# Strain along [1-100] under uniaxial stress needed for a given uniaxial stress in MoS2 (R3m)

Runs with rVV10 in VASP 6.6.1 are used to find the strain along [1-100] under uniaxial stress at which MoS2 (R3m) reaches a uniaxial stress of 2.091 GPa. A deviation of up to 0.400 GPa is accepted. We can run at -2, -1, +1 and +2 %. No other settings are possible.

At -1 %, the first run yields -1.934 GPa. The current value is too low. The next setting follows from physics, because more stretching needs more tensile stress. We choose +1 %. It yields 1.837 GPa. This is close enough to the target of 2.091 GPa. The search is complete.